This part of the report searches 17 crystals of three elements for one with a maximum zone-centre phonon frequency without LO shift of 277.32 cm⁻¹, within 20.00 cm⁻¹, and the maximum zone-centre phonon frequency without LO shift of each candidate is calculated in turn with optB88-vdW in SIESTA 5.4.2.

The following table summarises the bulk modulus of each candidate as known from earlier calculations.

```json
[
  {"candidate": "ZrSnS4 (Imma)", "bulk modulus (GPa)": 40.58},
  {"candidate": "Mg3Se2S (I-4m2)", "bulk modulus (GPa)": 50.16},
  {"candidate": "Sr2NF (R-3m)", "bulk modulus (GPa)": 62.94},
  {"candidate": "LiBiCl4 (C2/m)", "bulk modulus (GPa)": 23.58},
  {"candidate": "YGaN2 (R-3m)", "bulk modulus (GPa)": 170.53},
  {"candidate": "KHgCl3 (cubic perovskite)", "bulk modulus (GPa)": 33.71},
  {"candidate": "Al2SeS (R3m)", "bulk modulus (GPa)": 30.80},
  {"candidate": "In2SbP (P3m1)", "bulk modulus (GPa)": 44.30},
  {"candidate": "ZrHfN2 (P4/mmm)", "bulk modulus (GPa)": 252.08},
  {"candidate": "TiZnNi2 (Pmmm)", "bulk modulus (GPa)": 174.93},
  {"candidate": "Al4PN3 (Cm)", "bulk modulus (GPa)": 141.30},
  {"candidate": "LiMgSb (P4/nmm)", "bulk modulus (GPa)": 39.32},
  {"candidate": "ZnSiN2 (R-3m)", "bulk modulus (GPa)": 216.00},
  {"candidate": "Cd2AsI (R3m)", "bulk modulus (GPa)": 28.79},
  {"candidate": "GaBN2 (R3m)", "bulk modulus (GPa)": 225.04},
  {"candidate": "ZrSeS (P3m1)", "bulk modulus (GPa)": 37.68},
  {"candidate": "Al3BiSb2 (I-4m2)", "bulk modulus (GPa)": 45.75}
]
```

Earlier results for crystals of three elements show that those with a higher bulk modulus mostly also have a higher maximum zone-centre phonon frequency without LO shift, and this trend was used to guide the choice of candidates. The first candidate is Al2SeS, whose maximum zone-centre phonon frequency without LO shift comes out as 470.45 cm⁻¹. The value is above the target, so the search moves to a candidate with a lower bulk modulus. This is LiBiCl4, whose bulk modulus is 23.58 GPa, and it gives 295.76 cm⁻¹. As this falls within the allowed deviation from 277.32 cm⁻¹, this crystal is the one that was sought, and the search stopped here.